Finding the share of Br replaced by I at which AgBr (rock salt) reaches a target lattice parameter a

Using PBEsol in VASP 6.6.1, we search for the share of Br replaced by I at which the lattice parameter a of AgBr (rock salt) equals 5.7708 Å within 0.0200 Å. Keep in mind that runs exist for 0, 25, 50, 75 and 100 % only.

Starting at 0 %, we obtain 5.6728 Å. Our first run sat at the end of the range of settings, and its value came out too low. Only settings on one side remain, so we try 25 % next, which gives 5.7592 Å. We are within the tolerance now, so the search stops here after two runs.